## Finding the strain along [110] under uniaxial stress that gives MnCuSb (I-4m2) the wanted uniaxial stress

I want to know at which strain along [110] under uniaxial stress the uniaxial stress of MnCuSb (I-4m2) comes to -0.897 GPa, within 0.090 GPa. To find out, I run PET-OMat-S calculations in UPET. I can only run the calculation at the following settings: -2, -1, +1 and +2 %.

I begin at -1 %, which gives -0.458 GPa. My result is too high at this point. Since more stretching needs more tensile stress, the next setting should be -2 %. It gives -0.936 GPa. That is close enough to the target of -0.897 GPa, and I stop after two runs.